**Dependence of the lattice parameter c of TiSi (Pnma) on the share of Ti replaced by Ta**

This section describes how I searched for the share of Ti replaced by Ta at which the lattice parameter c of TiSi (Pnma) equals 5.008 Å within 0.001 Å, with calculations at the PBE level in the unnamed plane-wave code. Only 0, 6.25, 12.5 and 25 % can be used as settings.

At 12.5 %, the first calculation yields 5.016 Å. The value is too high. Since one run alone does not indicate the direction, I tried 25 % next and obtained 5.017 Å. The last step went in the wrong direction, so I moved to the other side, to 6.25 %. It gives 5.012 Å. The change was in the right direction but too small. Going further, to 0 %, gives 5.008 Å. The value is within the tolerance, so the search was complete after four runs.